Aim: among 10 crystals of three elements, find one with a mean nearest-neighbour distance of 2.19 Å, within 0.03 Å. Candidates are calculated one by one with PBEsol in GPAW.

Below, the mean atomic mass of each candidate, known in advance.

| candidate | structure | mean atomic mass (u) |
|---|---|---|
| Zn8SeS7 | P3m1 | 52 |
| Al4AsN3 | P-43m | 28 |
| NbAlC2 | P6_3mc | 36 |
| MnAlMo | I4mm | 59 |
| Nb5Pt2Mo | P-4m2 | 119 |
| In2Co3Ni | Amm2 | 78 |
| Zn2BeS3 | P3m1 | 39 |
| CeHfO4 | P4/nmm | 64 |
| Ge3SnSe4 | Cm | 82 |
| TiTaGe2 | P4/mmm | 94 |

The choice is guided by earlier results for crystals of three elements: a higher mean atomic mass has mostly come with a larger mean nearest-neighbour distance. The search starts with TiTaGe2, which gives 2.76 Å. This is too high. The next candidate should have a lower mean atomic mass. NbAlC2, at 36 u, gives 2.02 Å. Linear estimate: a mean atomic mass of about 49 u. Nearest remaining candidate Zn8SeS7 (52 u), result 2.33 Å. A straight line through the last two results puts the target at a mean atomic mass of about 45 u. Of those left, Zn2BeS3 comes nearest (39 u) and gives 2.21 Å. The result meets the target of 2.19 Å, which ends the search with this crystal.